To establish the pressure at which the lattice parameter c of SnS2 (CdI2 type) equaled 5.7856 Å to within 0.0090 Å, a series of PET-MAD-S 1.6+D3(BJ) calculations was run in UPET. Only the settings 0, 0.5, 1 and 1.5 GPa were available for the calculations.

A first calculation was performed at 0 GPa and yielded 5.9141 Å. The value obtained so far was too high. Since pressure usually shortens the lattice parameters, the search moved to 1 GPa, which gave 5.7887 Å. This value fell within the tolerance, so the search was concluded after two runs.